The aim is to find, among 10 crystals that contain tantalum, one with a longitudinal speed of sound of 6.839 km/s within 0.100 km/s. Candidates are calculated one at a time with MACE-MPA-0 in MACE 0.3.16.

Known values of the mean atomic mass for the candidates are as follows.

| candidate | structure | mean atomic mass (u) |
|---|---|---|
| ZrHf6TaN8 | Fmm2 | 90.95 |
| TaNbCo8Mo2 | P3m1 | 78.10 |
| HfTa3Al2C2 | P3m1 | 99.92 |
| TaSi5C6 | P3m1 | 32.79 |
| Ta2CoW | Heusler | 151.17 |
| TaNbAl2O8 | Pnc2 | 37.98 |
| HfTaNbRu3 | P4mm | 125.93 |
| Ca2TiTaO6 | Fm-3m | 40.50 |
| TaAlMoC | P-6m2 | 78.97 |
| TaNb | CsCl type | 136.93 |

The choice is guided by earlier results for crystals that contain tantalum: in these, a higher mean atomic mass mostly accompanies a lower longitudinal speed of sound.

For the first candidate, HfTaNbRu3, the longitudinal speed of sound is found to be 4.322 km/s.

Since the result is too low, TaNbAl2O8 is chosen next for its lower mean atomic mass of 37.98 u. The result is 7.703 km/s.

As the value is above the target, TaNbCo8Mo2 is tried next, having a higher mean atomic mass (78.10 u). It yields 5.682 km/s.

The value lies below the target. The next candidate has a lower mean atomic mass: Ca2TiTaO6, at 40.50 u, which gives 7.213 km/s.

Status: no match. Wanted mean atomic mass: between 40.50 u and 78.10 u, as inferred from the results so far and the search rule. Untried candidates in that range: none. Closest result: Ca2TiTaO6, 7.213 km/s.